**Solution: tuning the density of AlGaO3 (R-3) through the biaxial strain in the (0001) plane**

Question: for which biaxial strain in the (0001) plane is the density of AlGaO3 (R-3) equal to 5.19 g/cm³, within 0.01 g/cm³? I settle it with calculations at the PBE level in VASP 6.6.1. I can only carry out calculations at -1.5, -0.75, 0, +0.75 and +1.5 % and at no other setting.

The first run, at -0.75 %, gives 5.16 g/cm³.

The result is too low. I know that stretching a crystal usually lowers its density, so the next setting is -1.5 %. It gives 5.21 g/cm³. Since -1.5 % and -0.75 % are adjacent settings whose results straddle the target of 5.19 g/cm³, and both fall outside the tolerance, no setting succeeds. I report -1.5 % as the closest, with 5.21 g/cm³, and an interpolated estimate of about -1.20 %.